Tuning the density of CoNi3Pd2 (Amm2) by biaxial strain in the (001) plane

Which biaxial strain in the (001) plane brings the density of CoNi3Pd2 (Amm2) to 10.04 g/cm³, within 0.01 g/cm³? EAM calculations in LAMMPS are made at several settings to find out. Runs are available only at -3.6, -2.4, -1.2 and 0 %.

Starting at 0 % gives a value of 9.97 g/cm³. So far the value was too low. The next setting, -2.4 %, lies on the side indicated by the fact that stretching a crystal usually lowers its density. Its result was 10.11 g/cm³. By a straight line through the two latest values, the target lies at about -1.2 %. At -1.2 %, the nearest setting, the result is 10.04 g/cm³. This lies within the tolerance of the target, so the search ends.